Target: a Debye temperature of 250 K, within 9 K, among 16 crystals that contain selenium. Candidates are computed one by one using PBEsol in VASP. Earlier calculations give the volume per atom of each candidate:

| candidate | volume per atom (Å³) |
|---|---|
| Zn3HgSeS3 (R3m) | 21.44 |
| Pb4TeSe2S (P4/mmm) | 29.09 |
| AlGaIn2Se4 (Pm) | 23.79 |
| Zn3CdSeS3 (Pm) | 21.33 |
| Mg7ZnSe8 (Cmmm) | 20.00 |
| TlCuSe2 (I-42d) | 25.17 |
| Hg2SeS (R3m) | 27.24 |
| Fe2Se3S (Pm) | 15.20 |
| CaSn3Se4 (Pm-3m) | 26.22 |
| Sn4PbTe4Se (I4/mmm) | 30.54 |
| Ga4Te2Se3S (Cm) | 27.37 |
| Mg3ZnSe4 (C2/m) | 19.78 |
| MgZn2Se3 (I-4m2) | 23.64 |
| Pb4Te2SeS (Pmmm) | 30.49 |
| Zn4Te3Se (Pmm2) | 26.49 |
| Cu2Ag2TeSe (P4mm) | 18.09 |

Earlier results show that, for crystals that contain selenium, the Debye temperature is mostly lower when the volume per atom is larger. This guides which candidate comes next.

The search begins with Pb4Te2SeS, at 198 K.

Too low. Next is Ga4Te2Se3S, with the smaller volume per atom of 27.37 Å³, giving 205 K.

Below the target, hence TlCuSe2 next, whose volume per atom of 25.17 Å³ is smaller. Result: 187 K.

The result for TlCuSe2 went against the expected trend, so factors besides the volume per atom matter. The search goes on. Since the value is too low, we pick Zn3HgSeS3 with its smaller volume per atom (21.44 Å³) and obtain 261 K.

Since the value is too high, we pick MgZn2Se3 with its larger volume per atom (23.64 Å³) and obtain 258 K.

That is within tolerance. This crystal is the one looked for, and the search ends.